### Crystals that contain gallium screened by band gap

We search 11 crystals that contain gallium for a crystal whose band gap is 0.20 eV to within 0.05 eV. Each candidate is calculated separately with LDA, using Quantum ESPRESSO. The crystal structures used here had been relaxed beforehand with r2SCAN.

For all candidates, the mean atomic mass is known in advance:

```
candidate     structure  mean atomic mass (u)
GaCd2AgSe3S          Cm                 83.92
InGaZnO4            R3m                 44.85
Al3GaIn2Sb6        P3m1                 92.57
La3GaIn2Pt3        Amm2                144.59
Mg2GaAgSe4        I-42m                 67.76
Al3GaIn2N6         P3m1                 38.70
GaAgTeS      I2_12_12_1                 84.31
Ga3In2N5            R3m                 50.88
GaCuSe2           I-42d                 72.80
GaAuS2            P-3m1                 82.70
GaAuTe2           P-3m1                130.47
```

The choice is guided by earlier results for crystals that contain gallium, in which a higher mean atomic mass mostly goes with a smaller band gap.

First, GaAuTe2 is calculated, with a result of 0.00 eV. Because the last result is too low, the next choice is Al3GaIn2Sb6, a crystal with a lower mean atomic mass (92.57 u). It gives 0.00 eV. The value is too low. GaAuS2, whose mean atomic mass is lower at 82.70 u, comes next and gives 0.00 eV. This is too low, so we move to a crystal with a lower mean atomic mass: GaCuSe2, with 72.80 u. It gives 0.00 eV. Since the result is below the target, the next candidate should have a lower mean atomic mass. We choose Ga3In2N5 (50.88 u), which gives 0.19 eV. This crystal meets the target within the tolerance, and no further candidates need to be checked.